We want the strain along [11-20] under uniaxial stress at which Zr4Al3C6 (P6_3/mmc) has a volume per atom of 12.488 Å³, within 0.010 Å³. To find it, runs are made with PET-OMat-S in UPET. Runs are possible at -1, 0, +1 and +2 % and at no other settings.

The first run, at -1 %, gives 12.343 Å³.

So far the result is too low. Given that stretching a crystal usually gives it more volume, the setting on the side indicated is +1 %, and it yields 12.481 Å³. The value lies inside the tolerance, so the search finishes with two runs.